The lattice parameter c of ZrCo6Si3Ge3 (P-6m2) depends on the pressure. The setting at which it reaches 7.593 Å, within 0.002 Å, is located here by calculations with PBEsol in Quantum ESPRESSO 7.5. The available settings are restricted to 0, 1.5, 3 and 6 GPa, and no intermediate values can be computed.

The search begins at 0 GPa, where the value obtained is 7.607 Å. The value obtained so far is too high. Since pressure usually shortens the lattice parameters, the next run is made at 3 GPa, which gives 7.582 Å. A straight line through the last two runs reaches the target at about 1.7 GPa. The nearest available setting is 1.5 GPa, which gives 7.594 Å. The result is thus close enough to the target, and the search is complete after three runs.